Search for the pressure that brings the lattice parameter a of ZrTi2Pb3O9 (Cmmm) to 5.7133 Å, within 0.0050 Å. The values are calculated with MACE-MPA-0 in MACE. The set of possible settings is fixed. It consists of 0, 2.5, 5 and 7.5 GPa.

The first run is at 0 GPa. It gives 5.7488 Å. Because pressure usually shortens the lattice parameters and the current value is too high, the next setting to try is 2.5 GPa. This yields 5.7143 Å. The target was 5.7133 Å. This result is within the tolerance, so the search ends.